Target: a mean nearest-neighbour distance of 2.051 Å for MgNi3O4 (Pm-3m), within 0.003 Å, set by biaxial strain in the (11-20) plane. Runs use rigid-ion Morse in LAMMPS. Calculations are available only at -2.4, -1.2, 0, +1.2 and +2.4 %.

At -1.2 %, the first result is 2.076 Å.

Because stretching a crystal usually moves its atoms apart, a value that is too high calls for a move to -2.4 %. That setting gives 2.050 Å.

This meets the target within the tolerance, and no further runs are needed.